# Identifying a crystal with a given band gap among crystals of space group R3c

The target is a band gap of 0.8 eV ± 0.1 eV. Among 10 crystals of space group R3c, candidates are calculated one by one using PBEsol (FLEUR MaX-R8.1). All structures had been relaxed with PBE prior to these calculations. Known values of mean atomic mass for all candidates are as follows.

```
candidate  mean atomic mass (u)
BiFeO3                     62.6
LiNbS3                     39.2
ScGaO3                     32.5
AlBiO3                     56.8
RuBiO3                     71.6
MnSnO3                     44.3
MgPbO3                     55.9
LiTaO3                     47.2
MgSiO3                     20.1
AlGaO3                     28.9
```

For crystals of space group R3c, a smaller band gap is mostly found together with a higher mean atomic mass, according to earlier results. Candidates are chosen accordingly.

Starting with MgSiO3, the band gap is 5.0 eV.

The next candidate, MgPbO3, has a higher mean atomic mass of 55.9 u, chosen because the last result was too high. Its result is 0.9 eV.

This is the crystal that was sought, and the search ends.